The question is at which biaxial strain in the (0001) plane the volume per atom of TiWTe2Se2 (P-6m2) comes to 23.76 Å³, within 0.02 Å³. The runs use rev-vdW-DF2 in Quantum ESPRESSO 7.5. Calculations can be done at 0, +0.5, +1 and +1.5 % and at no other setting.

At 0 %, the first run gives 23.62 Å³. The value is too low. We know that stretching a crystal usually gives it more volume. So we move to +1 %. The result is 23.95 Å³. A straight line through the last two runs reaches the target at about +0.42 %. The nearest available setting is +0.5 %. It gives 23.77 Å³. This is close enough. The search stops.